### Selecting one of the crystals that contain calcium by its density

The task: find, among 12 crystals that contain calcium, one with a density of 3.9 g/cm³, to within 0.1 g/cm³. Each candidate is calculated separately with SevenNet-0+D3(BJ) in SevenNet.

The mean atomic mass is already known for each candidate. The table lists it.

| candidate | mean atomic mass (u) |
|---|---|
| CaHfO2F2 (R3m) | 48 |
| CaTiO3 (P4mm) | 27 |
| CaHf2PbO6 (Pmm2) | 70 |
| Ca6SiGeO2 (Imm2) | 37 |
| CaCdCl4 (C2/m) | 49 |
| CaIn2P2 (P6_3/mmc) | 66 |
| Ca2ScTaO6 (P4/mmm) | 40 |
| CaCdH4O4 (P2/m) | 22 |
| SrCa2SnF8 (P4mm) | 37 |
| Ba4CaO5 (I4/mmm) | 67 |
| Ca3SiO (Imma) | 33 |
| BaCaW2S8 (I-4) | 67 |

We use a trend from earlier results. In crystals that contain calcium, the density is mostly higher when the mean atomic mass is higher.

The first candidate is CaCdH4O4. Its density comes out at 3.5 g/cm³. This is too low. So the next crystal should have a higher mean atomic mass. We take CaTiO3, with mean atomic mass 27 u. It gives 3.8 g/cm³. So this is the crystal we were looking for.